Which of 10 point defects in crystals that contain oxygen attains a change in volume per atom of 1.1 %, within a tolerance of 0.1 %? Candidates are calculated in turn, at the PBE level in VASP 6.6.1.

For each candidate the distance to the site's neighbours has been computed before, and the results are set out here.

| candidate | crystal structure | defect | mean distance to neighbours (Å) |
|---|---|---|---|
| Si3GeO8 | C2/m | 12.5% F | 1.9900 |
| Cu2O | Pn-3m | 12.5% N | 1.8182 |
| CaSnB2O6 | R-3 | Al-doped, cell of 40 atoms | 1.9573 |
| LiOsO3 | R-3c | Bi-doped, cell of 40 atoms | 2.2266 |
| MgGa2O4 | spinel | Li-doped, cell of 28 atoms | 2.0017 |
| LaGdSO2 | P3m1 | 16.7% F | 2.5123 |
| TiO2 | P2_1/c | 12.5% Nb | 2.0512 |
| LaLuO3 | P3m1 | Ca-doped, cell of 30 atoms | 2.3269 |
| TiSi2O6 | C222 | Ga-doped, cell of 36 atoms | 1.8320 |
| BaReO3 | cubic perovskite | 25% Nb | 2.0175 |

Which candidate to try is decided with reference to point defects in crystals that contain oxygen, for which earlier work shows that a larger distance to the site's neighbours is mostly accompanied by a larger change in volume per atom.

For Al-doped CaSnB2O6, the first crystal calculated, the change in volume per atom is -2.0 %.

As the result falls short of the target, the next candidate should have a larger distance to the site's neighbours. Bi-doped LiOsO3, with 2.2266 Å, yields 3.1 %.

Joining the last two results by a straight line suggests a distance to the site's neighbours near 2.1210 Å. Among those left, TiO2 with 12.5% Nb (2.0512 Å) is the nearest and gives 1.1 %.

As the value lies within the tolerance of the target, this crystal is the one sought, found after three runs.